Among 14 crystals that contain iron, one with a net spin moment per atom of 1.048 μB (tolerance 0.050 μB) is sought. Each candidate is calculated in turn with PBE in GPAW. Each structure was first relaxed with rev-vdW-DF2. Each candidate's density of states near the Fermi level, taken from earlier calculations, is listed below.

\begin{tabular}{lr}
\hline
candidate & DOS within 0.2 eV of the Fermi level (states/eV per atom) \\
\hline
NbFeTe2Se2 (P2/m) & 0.7 \\
NbFeTe4 (P2/m) & 0.5 \\
FeCuSO (P4/nmm) & 1.0 \\
NbFeSe2S2 (P2/m) & 0.5 \\
FeCl2 (P-3m1) & 0.9 \\
TaFeTe4 (P2/m) & 0.5 \\
FeCl2 (CdI2 type) & 0.9 \\
FeCuTeO (P4/nmm) & 0.9 \\
Fe2PCl (P4mm) & 0.6 \\
FeCl2 (R-3m) & 0.7 \\
TaFeSe4 (P-6m2) & 0.7 \\
FeSbSe4 (P-6m2) & 0.6 \\
ZnFeSe2 (P-4m2) & 0.8 \\
FeNiSe2 (P-4m2) & 0.8 \\
\hline
\end{tabular}

Guide: for crystals that contain iron, earlier results show a larger net spin moment per atom mostly where the density of states near the Fermi level is higher.

1. For TaFeTe4, tried first, the net spin moment per atom comes out at 0.112 μB.
2. Too low. Next is FeNiSe2, whose density of states near the Fermi level is higher (0.8 states/eV per atom). Result: 0.391 μB.
3. Too low, hence FeCuSO, with density of states near the Fermi level 1.0 states/eV per atom, which is higher. It gives 1.015 μB.

So this crystal is the one sought.